Using PBE in VASP, we calculate the elastic constant C33 of 10 crystals of space group P3m1 that contain tellurium one at a time until we find one at 75 GPa, within 2 GPa. For each candidate, the volume per atom is known from previous calculations, as listed below.

```
candidate   volume per atom (Å³)
Hg4Te2SeS                   32.8
Mg3Te2Se                    31.8
Hg3TeSeS                    31.5
BaZn2TeC                    22.8
Cd4Te2SeS                   32.0
Mg3TeSeS                    27.8
Zn4Te2SeS                   25.7
MgCd2Te2Se                  33.3
ZnCdTe2                     32.8
Be2HgTe2S                   24.0
```

A useful guide comes from earlier results for crystals of space group P3m1 that contain tellurium: where the volume per atom is larger, the elastic constant C33 is mostly lower.

Our first calculation was for MgCd2Te2Se. Its elastic constant C33 is 63 GPa. That is too low, so the next candidate should have a smaller volume per atom. We chose Hg3TeSeS, whose volume per atom is 31.5 Å³, and it gives 70 GPa. Too low. We therefore moved to a smaller volume per atom and took Mg3TeSeS, with 27.8 Å³. It yields 76 GPa. This is within the tolerance, so this crystal is the one sought.